Bulk modulus of elemental crystals: screening for a target value

One candidate at a time, PBE+D3 calculations in CP2K are used to find which of 10 elemental crystals reaches a bulk modulus of 77.9 GPa, to within 2.0 GPa. For reference, the volume per atom of each candidate, known from previous calculations, is tabulated here.

| candidate | volume per atom (Å³) |
|---|---|
| Te (P4/mmm) | 32.05 |
| Sn (I4/mmm) | 27.84 |
| Au (fcc) | 17.16 |
| As (Pm-3m) | 20.17 |
| Se (Pm-3m) | 22.31 |
| In (I4/mmm) | 26.70 |
| Te (P3_121) | 33.38 |
| As (bcc) | 18.69 |
| Se (P3_121) | 25.72 |
| Al (fcc) | 16.04 |

Earlier results for elemental crystals show that those with a larger volume per atom mostly have a lower bulk modulus. This trend, which holds for elemental crystals, was used to guide the choice.

For As (Pm-3m), taken first, the bulk modulus is found to be 81.0 GPa. Since the result is too high, Se (Pm-3m) follows, its volume per atom being larger at 22.31 Å³. It gives 77.9 GPa. This matches the target within the tolerance, and the search ends with this crystal.